# Selecting a crystal with a target effective hole mass from crystals that contain oxygen

Calculations with vdW-DF2 in SIESTA are used to search 11 crystals that contain oxygen for one whose effective hole mass comes to 2.91 mₑ, allowing a deviation of 0.09 mₑ, with one candidate calculated at a time. The crystal structures used in these calculations had previously been relaxed with PBE. As a starting point, the table below collects the band gap of each candidate, as obtained in earlier calculations.

| candidate | band gap (eV) |
|---|---|
| Zn3As2O8 (C2/c) | 2.25 |
| Zn3CdO4 (Amm2) | 0.38 |
| CrInO3 (R3c) | 1.16 |
| LaGa2BiO6 (P-3m1) | 2.25 |
| Ba2SrTi3O9 (P-3m1) | 1.74 |
| GaIn2BiO6 (R3) | 2.00 |
| LuYTa2O8 (P2) | 4.08 |
| Ba2NbInO6 (P4/mmm) | 0.31 |
| LaLu2BiO6 (P-3m1) | 1.32 |
| MgZn3O4 (P-43m) | 1.60 |
| LuYSi2O7 (C2) | 4.69 |

The choice of candidates is guided by earlier results for crystals that contain oxygen, in which the effective hole mass is mostly larger where the band gap is larger. The search opens with MgZn3O4, for which the effective hole mass comes to 0.65 mₑ. Because the value is below the target, LuYTa2O8 is tried next, since its band gap of 4.08 eV is larger. It returns 2.89 mₑ. This time the result, 2.89 mₑ for LuYTa2O8, meets the target, and two runs were needed in all.